Looking through crystals that contain tellurium for a crystal with a given minimum direct gap

Among 10 crystals that contain tellurium, we look for a minimum direct gap of 1.14 eV, give or take 0.03 eV. The candidates are calculated one after another using PBEsol in Quantum ESPRESSO 7.5.

Earlier calculations give the formation energy of each candidate, listed below.

```
candidate     structure  formation energy (eV/atom)
Sr2TeSe            R-3m                     -1.9005
HgPbTe2            P3m1                     -0.0926
Cs6ZnSnTe6           Cm                     -0.8437
ZnTe        zinc blende                     -0.3901
Zn4Te3S              Cm                     -0.4454
Pb5Te4Se           R-3m                     -0.4039
MgZn5Te6           Pmm2                     -0.4519
Zn4TeS3           P-4m2                     -0.6714
Ge3PbTe4             Cm                     -0.1408
Zn6Te2SeS3         Pmm2                     -0.6057
```

Earlier results give us a hint for crystals that contain tellurium. Those whose formation energy is higher mostly have a minimum direct gap that is smaller, so we pick candidates with that in mind. Our first calculation is for Zn4Te3S, and it gives a minimum direct gap of 0.61 eV. Too low. We move to Cs6ZnSnTe6, whose formation energy is lower at -0.8437 eV/atom, and get 1.11 eV. With this result within the tolerance, we have found our crystal after two runs in total.